Question: at which pressure does the volume per atom of TiMoSe4 (Pmma) reach 19.37 Å³, within 0.06 Å³? I answer it with PBE+D3(BJ) calculations in VASP 6.6.1. I can only run the calculations at 0, 1, 2 and 3 GPa.

At 1 GPa the first run gives 19.82 Å³. The last result is too high, and pressure lowers the volume per atom. I therefore chose 2 GPa as the next setting. Result: 19.49 Å³. Still short of the target in the same direction, so next is 3 GPa. Result: 19.20 Å³. I end the search without a match. 19.37 Å³ lies between the results for 2 GPa and 3 GPa, which are neighbours, yet both miss by more than the tolerance. 2 GPa comes nearest with 19.49 Å³. Interpolating linearly between them, I would expect 19.37 Å³ at about 2.4 GPa.